We search 12 crystals of four elements for a band gap of 1.922 eV, within 0.200 eV. Each candidate is calculated in turn with HSEsol in VASP. The geometries used here come from a prior PBEsol relaxation.

The candidates and their known mean atomic mass are listed here.

| candidate | structure | mean atomic mass (u) |
|---|---|---|
| ZnCdAsCl | P-6m2 | 72.04 |
| ZrHfTi2O8 | C2 | 41.12 |
| AlIn4Sb2P3 | Cm | 82.27 |
| Cd3Hg2Se3S2 | R3m | 103.94 |
| YV2BiO8 | I-4m2 | 43.98 |
| Al2GaInS6 | R3 | 43.09 |
| Sc2GaBN4 | Pm | 28.31 |
| Zn2Ga3InTe8 | C2 | 105.40 |
| GaIn2BN4 | Pm | 45.78 |
| LiGaSeS | Cm | 46.92 |
| VPb2SbO6 | Amm2 | 68.31 |
| Ge5Te2Se2S | Cm | 80.84 |

The choice is guided by earlier results for crystals of four elements. In these, the band gap is mostly smaller where the mean atomic mass is higher.

1. The first candidate is Al2GaInS6. Its band gap comes out at 2.655 eV.
2. To bring the value down, a crystal with a higher mean atomic mass is chosen. This is LiGaSeS (46.92 u), which gives 1.084 eV.
3. The value is below the target, so we pick a lower mean atomic mass. YV2BiO8 has 43.98 u and gives 3.923 eV.
4. Too high. Next is GaIn2BN4, whose mean atomic mass is higher at 45.78 u. The result is 1.789 eV.

This crystal matches the target. No further candidates are needed.